The aim is the strain along [0001] under uniaxial stress at which HfRhGe (P-62m) has a uniaxial stress of 1.28 GPa, within 0.20 GPa. Runs with PBE in GPAW are used to find it. Runs are available only at -2, -1, +1 and +2 %.

The run at -2 % comes first and gives -2.41 GPa. It is known that more stretching needs more tensile stress. The value so far being too low, +1 % was chosen next and gave 1.21 GPa. This is within the tolerance. The search ends after two runs.